The task is to find the pressure at which the lattice parameter a of Mn4FeCo4Ni4Cu3 (I4mm) reaches 5.7321 Å, within 0.0050 Å. We answer this with PET-OMat-S calculations in UPET. The settings we are able to run are 0, 2.5, 5 and 10 GPa, and no others.

We start at 0 GPa and get 5.7819 Å. A value that is too high has to be corrected, and because pressure usually shortens the lattice parameters, the correction means going to 2.5 GPa. That run gives 5.7550 Å. Fitting a straight line to the last two points gives about 4.6 GPa. The closest setting we can use is 5 GPa, with a result of 5.7304 Å. That is close enough to 5.7321 Å, and the search ends after three runs.

The table below lists every run described above, in the order in which it was made.

| pressure (GPa) | a (Å) |
|---|---|
| 0 | 5.7819 |
| 2.5 | 5.7550 |
| 5 | 5.7304 |